Searching crystals of space group Pm for a target band gap

Out of 13 crystals of space group Pm, we want one whose band gap comes to 1.998 eV, with a tolerance of 0.070 eV. The band gap is computed with PBE+D3(BJ) in Quantum ESPRESSO 7.5, one candidate after another.

For each candidate, the formation energy is known from previous calculations:

```
candidate      formation energy (eV/atom)
Sb8SeS11                           −0.377
AlInTeSe                           −0.412
InBiSb6Te12                        −0.150
AlInSeS                            −0.624
Al3B5As8                            0.205
Li2H2SeO                           −1.025
AlGa3C2O2                          −0.657
Bi4Sb4TeSe6S5                      −0.330
Al4Se3S                            −0.716
Bi4Se3SCl4                         −0.740
AlGaIn2Se2S2                       −0.609
AlGaIn2Te2Se2                      −0.376
Ga8Te3Se3S2                        −0.478
```

Within crystals of space group Pm, earlier results link the two properties. Crystals with a higher formation energy mostly have a smaller band gap, and we pick the next candidate with this in mind.

1. For Al4Se3S, the first crystal we try, the result is 1.196 eV.
2. To bring the result up, we choose Li2H2SeO, whose formation energy of −1.025 eV/atom is lower. Its result is 1.975 eV.

Its value is close enough to 1.998 eV, which makes it the crystal we wanted. The search took two runs.